## Selecting from crystals that contain nitrogen by density

PBEsol calculations in VASP 6.6.1, one candidate at a time, are used to find which of 11 crystals that contain nitrogen reaches a density of 10.68 g/cm³ within 0.20 g/cm³. Already known for all candidates is the mean atomic mass, shown below.

```
candidate  structure  mean atomic mass (u)
Fe2NF            R3m                 36.17
Ga3PN2         I-4m2                 44.69
HfNb2CN2      I4/mmm                 67.39
Cr2Mo2CN3       P3m1                 43.74
ZrHf5N6       P4/mmm                 88.98
YSc2Al2N5       R-3m                 30.28
Zr4Ta3N7        C2/m                 71.84
HfTiN2            Cm                 63.59
Sc3BN4            Pm                 25.21
YScIn2N4         R3m                 52.44
Nb2CN           Amm2                 52.96
```

For crystals that contain nitrogen, earlier results link a higher mean atomic mass mostly to a higher density. This guides the selection.

We start with Fe2NF, whose density comes out as 5.59 g/cm³. The result falls short of the target. Next is HfNb2CN2, with a higher mean atomic mass of 67.39 u, which yields 10.17 g/cm³. Joining the last two results by a straight line gives a mean atomic mass of about 70.87 u for the target. Zr4Ta3N7, with 71.84 u, is nearest and gives 10.66 g/cm³. After three runs, Zr4Ta3N7 gives 10.66 g/cm³ and meets the target.